The uniaxial stress of AlGa4Co5 (P4/mmm) depends on the strain along [110] under uniaxial stress. We look for the strain along [110] under uniaxial stress that gives 1.852 GPa, within 0.400 GPa. For this we run r2SCAN calculations in the unnamed plane-wave code. Settings in between cannot be run. The allowed settings are -1.5, -0.75, +0.75 and +1.5 %.

The first setting tried is -1.5 %. It yields -4.037 GPa. The result so far is too low. We know that more stretching needs more tensile stress. So the next run uses +0.75 %. It gives 2.033 GPa. The target of 1.852 GPa is met at +0.75 %, with 2.033 GPa. In total we made two runs. The runs can be interpolated. Exactly 1.852 GPa then corresponds to about +0.683 %.